## Searching films with (001) faces that contain silicon for a chosen work function

This search goes through 12 films with (001) faces that contain silicon to find one with a work function of 4.492 eV, within 0.020 eV. The work function is calculated with PBEsol in GPAW, one candidate at a time.

Since the mean nearest-neighbour distance of each candidate was calculated earlier, we can list it right away:

| candidate | crystal structure | film | mean nearest-neighbour distance (Å) |
|---|---|---|---|
| CoPdSiGe(001) | P2_1 | 4.7 Å | 2.29 |
| TaSiGe(001) | C2 | 20.0 Å | 2.58 |
| MoSiGe(001) | – | 8 Å, Ge at the surface | 2.60 |
| MoSi(001) | P2_13 | 7.3 Å | 2.50 |
| NiRuSi2(001) | P2_1 | 9.1 Å | 2.36 |
| Ta2NbSi6(001) | C222 | 13.1 Å | 2.58 |
| CoSi(001) | P2_13 | 11.0 Å | 2.30 |
| Pt4Si2GePb(001) | – | 7 Å, Pb at the surface | 2.44 |
| CoNi2Si6(001) | Immm | 11.4 Å | 2.30 |
| TiTa2Si3Ge3(001) | C2 | 6.7 Å | 2.60 |
| MoSi2(001) | I4/mmm | 7.8 Å | 2.53 |
| LiAlSi(001) | P4/nmm | 19.9 Å | 2.61 |

Among films with (001) faces that contain silicon, those with a larger mean nearest-neighbour distance have mostly shown a smaller work function in earlier results. That rule guides the choice here.

First on the list is Pt4Si2GePb(001), which gives a work function of 4.405 eV.

This is too low, so a crystal with a smaller mean nearest-neighbour distance is taken next: NiRuSi2(001), with 2.36 Å. It gives 4.485 eV.

This crystal matches the target, which ends the search after two runs.